In this example, runs with PBEsol in VASP 6.6.1 are made at different settings of pressure until the lattice parameter a of Tl6SiGeF14 (Cmmm) lies within 0.040 Å of 11.081 Å. For this question, the available settings are 0, 1.5, 3, 4.5 and 6 GPa only.

A first calculation at 0 GPa gives 11.176 Å. The current value is too high, and pressure usually shortens the lattice parameters. Accordingly, 3 GPa is chosen next. It gives 10.852 Å. A linear estimate gives about 0.9 GPa. The next run uses the nearest available setting, 1.5 GPa, and yields 10.991 Å. Thus no setting qualifies. The target of 11.081 Å is bracketed by 0 GPa and 1.5 GPa, adjacent in the list of settings, and both fall outside the tolerance. Closest: 1.5 GPa, with 10.991 Å. Linear interpolation between the two results: about 0.8 GPa.